I looked for the biaxial strain in the (110) plane that gives SrTiO3 (P4/mbm) a strain normal to the plane of 0.461 %, allowing 0.100 % either way. The calculations use PBEsol in VASP 6.6.1. The available runs cover -1.6, -0.8, +0.8 and +1.6 % and nothing in between.

The first run, at +0.8 %, gives −0.462 %. At this point the value was too low, and it is known that a crystal that is stretched in a plane usually gets thinner across it. Following that, I tried −0.8 %, which gave 0.489 %.

That is within the tolerance, so I ended the search here after two runs. An interpolation between the runs puts exactly 0.461 % at about −0.753 %.